**Finding the strain along [010] under uniaxial stress that gives FeNiPdPt (Pmmm) the wanted Fermi velocity**

Using PBEsol in VASP, we look for the strain along [010] under uniaxial stress at which the Fermi velocity of FeNiPdPt (Pmmm) equals 3.14 ×10⁵ m/s to within 0.01 ×10⁵ m/s. Keep in mind that calculations are available only at -1, 0, +1 and +2 %, so the answer has to be one of these settings.

A first run at 0 % gives 3.12 ×10⁵ m/s. The result falls short of the target. A second point is needed to see the trend, and at +2 % we find 3.06 ×10⁵ m/s. Drawing a straight line through the last two results, we expect the target at about -0.7 %. The nearest setting we can use is -1 %, and it gives 3.14 ×10⁵ m/s. This is within the tolerance, so the search stops here.